PBE+D3(BJ) calculations with VASP locate the biaxial strain in the (001) plane giving HgCdSe2 (P-4m2) a strain normal to the plane of -1.7 % (tolerance 0.2 %). Calculations are available only at -1, -0.5, +0.5 and +1 %.

Starting at -0.5 % gives 0.8 %.

The current value is too high, and a crystal that is stretched in a plane usually gets thinner across it. The search therefore moves to +0.5 %, with -0.8 %.

From a straight line through the last two points, the target lies near +1.06 %. The run at +1 %, closest to it, yields -1.6 %.

After three runs, the result at +1 %, -1.6 %, matches the target.